## A target band gap among crystals that contain germanium

The task is to find, among 13 crystals that contain germanium, one with a band gap of 3.167 eV, give or take 0.100 eV. Each candidate is calculated in turn with WC in Quantum ESPRESSO. Earlier calculations already give the mean nearest-neighbour distance of each candidate. The table below lists them.

| candidate | structure | mean nearest-neighbour distance (Å) |
|---|---|---|
| NbGe3 | I4/mmm | 2.7265 |
| GeS2 | I-42d | 2.2338 |
| SiGeC4N8 | P-43m | 1.2827 |
| Mg2GeO4 | spinel | 1.8697 |
| HfGeO4 | P4/mmm | 2.1189 |
| Si3Ge | P3m1 | 2.3653 |
| K2GePbO4 | C2 | 2.0768 |
| Ge3N4 | Fd-3m | 1.9288 |
| Al3Co4Ge | Pmmm | 2.4272 |
| TiGeO3 | cubic perovskite | 2.0806 |
| Ta3SiGe4 | P-43m | 2.4453 |
| Si5Ge | P3m1 | 2.3630 |
| GeSnS4 | I-4 | 2.2596 |

Past calculations on crystals that contain germanium point to a trend. A larger mean nearest-neighbour distance mostly comes with a smaller band gap. This guides the choice of candidates.

The search opens with Ge3N4. Its band gap is 2.106 eV. This is below the target. A candidate with a smaller mean nearest-neighbour distance should help, and Mg2GeO4 has one, at 1.8697 Å. Its result is 3.206 eV. It lies within the tolerance, so this is the crystal that was sought. The search took two runs.